## Li2Te (antifluorite): setting the volume per atom by varying the pressure

For Li2Te (antifluorite), the pressure is sought at which the volume per atom comes to 22.2 Å³ (within 0.1 Å³). Calculations with PBEsol in Quantum ESPRESSO 7.5 were used for this. Only a fixed set of settings can be used for the runs, namely 0, 0.5, 1 and 1.5 GPa.

At 1 GPa, a value of 21.4 Å³ is obtained. The value so far is too low. Since pressure lowers the volume per atom, the next run uses 0.5 GPa, which gives 21.8 Å³. The linear estimate based on the last two points is about 0.00 GPa. Since 0 GPa is the nearest setting that can be used, it was run next and yields 22.2 Å³. The result is close enough to the target of 22.2 Å³, and three runs were needed in total.